The study seeks the strain along [0001] under uniaxial stress at which K2GeF6 (P-3m1) has a transverse strain of -0.12 %, within 0.03 %. We run PBEsol in VASP to find it. Runs are available at -1.5, -0.75, +0.75 and +1.5 % and at no other setting.

We start at +1.5 % and obtain -0.24 %. With the value too low, the study turns to the side that the physics favours, because a crystal that is stretched in one direction usually shrinks across it. It runs +0.75 % and obtains -0.12 %. This is within the tolerance, so the search ends.